How I found the biaxial strain in the (001) plane for a chosen density in CsKH2F4 (I422)

Here the goal is a density of 3.18 g/cm³ for CsKH2F4 (I422), to within 0.01 g/cm³, by adjusting the biaxial strain in the (001) plane. I did the calculations with r2SCAN in GPAW. Runs are only possible at -1.5, -0.75, 0, +0.75 and +1.5 %, so I'll stick to those.

My first run was at +0.75 %, which gives 3.15 g/cm³.

The result so far is too low, and stretching a crystal usually lowers its density. That points to 0 %, and the run there gave 3.18 g/cm³.

Since this is within the tolerance, I ended the search here.